Matching a target mean nearest-neighbour distance within crystals that contain sulfur

Task: among 12 crystals that contain sulfur, find one with a mean nearest-neighbour distance of 2.579 Å, within 0.010 Å. I compute one candidate at a time, using PBE in VASP 6.6.1. Each candidate with its known mean atomic mass:

```
candidate	mean atomic mass (u)
GaGeBiS4 (I-4m2)	68.5
CdSiGe2S5 (Cm)	49.6
CdZnS2 (F-43m)	60.5
Sn2SeS (Pmmn)	87.1
Zn2Cd2SeS3 (Pm)	66.3
Zn2Cd2HgSe3S2 (Cm)	85.7
Cd3SeS2 (P3m1)	80.1
RbAgS (I4/mmm)	75.1
ZrSiGe2S8 (Immm)	43.4
Mg5Se2S3 (R3m)	37.6
CaHfSO2 (P4/mmm)	56.5
GeSb2Te2S2 (Imm2)	90.8
```

Among crystals that contain sulfur, a higher mean atomic mass has mostly gone with a larger mean nearest-neighbour distance in earlier results. This guides my choice.

First candidate: CdSiGe2S5. Result: 2.393 Å. That is below the target. Next is GaGeBiS4, with a higher mean atomic mass of 68.5 u. Result: 2.581 Å. This crystal meets the target. Done after two runs.